Finding the biaxial strain in the (001) plane that gives SnPbTe2 (Pmma) a chosen strain normal to the plane

The aim is to find the biaxial strain in the (001) plane at which SnPbTe2 (Pmma) has a strain normal to the plane of 1.4 %, within 0.1 %. The runs were made with PBEsol in Quantum ESPRESSO 7.5. The choice is limited to -1, -0.5, +0.5 and +1 %, since these are the only settings at which runs can be made.

A first run is made at +0.5 %. It gives -0.7 %. It is known that a crystal that is stretched in a plane usually gets thinner across it. As the value obtained so far is too low, the search moves to -0.5 %, and the result there is 0.7 %. A straight line through the last two runs reaches the target at about -1.00 %. The nearest available setting is -1 %, which gives 1.4 %. This is close enough to the target to fall within the tolerance, and the search finishes with three runs.